# W4Te3Se5 (P3m1): choosing the biaxial strain in the (0001) plane to reach a target strain normal to the plane

The question here is at which biaxial strain in the (0001) plane the strain normal to the plane of W4Te3Se5 (P3m1) reaches 0.64 %, within 0.06 %. We answer it with PBE+D3(BJ) calculations in VASP. We can run the calculation at -1.5, -0.75, +0.75 and +1.5 %, and at no other setting.

The first run, at +0.75 %, gives -0.31 %. The result so far is too low, and a crystal that is stretched in a plane usually gets thinner across it. On that basis the search continues with -0.75 %, which returns 0.31 %.

From the last two runs, a linear estimate gives about -1.55 %. At -1.5 %, the nearest available setting, the result is 0.62 %. This meets the target of 0.64 % within the tolerance, so no further runs are needed.

The table below lists all of the runs described above, in the order in which they were made.

```
strain (%),normal strain (%)
0.75,-0.31
-0.75,0.31
-1.5,0.62
```